## Which biaxial strain in the (0001) plane gives MgZnGe2O6 (R3) the wanted mean nearest-neighbour distance

The question is at which biaxial strain in the (0001) plane the mean nearest-neighbour distance of MgZnGe2O6 (R3) reaches 1.9188 Å, within 0.0020 Å. I answered it with rigid-ion Morse calculations in LAMMPS. Settings other than 0, +1.5, +3 and +4.5 % cannot be run.

At 0 %, the first run gives 1.8762 Å. The value so far is too low. Since stretching a crystal usually moves its atoms apart, the next run was +1.5 %, which gave 1.8894 Å. A straight line through the last two runs reaches the target at about +4.8 %. The nearest available setting is +4.5 %, which gives 1.9177 Å. That is close enough to 1.9188 Å, so no further runs are needed.